The task is to find the biaxial strain in the (001) plane at which CaSi (Cmcm) has a minimum optical phonon frequency of 141.0 cm⁻¹, within 0.8 cm⁻¹. The runs use PBEsol in VASP. The calculations can be done at -0.8, 0, +0.8 and +1.6 % and at no other setting.

The search begins at 0 %, with a result of 150.8 cm⁻¹.

Too high. A single run cannot tell which way to go. The next run is at +0.8 %: 145.5 cm⁻¹.

Draw a straight line through the last two results. It meets the target at roughly +1.48 %. Next run: +1.6 %, giving 140.4 cm⁻¹.

The result is close enough to the target 141.0 cm⁻¹. No further run is needed.

For reference, all runs are shown below in order of execution.

| strain (%) | min. optical phonon at Γ (cm⁻¹) |
|---|---|
| 0 | 150.8 |
| 0.8 | 145.5 |
| 1.6 | 140.4 |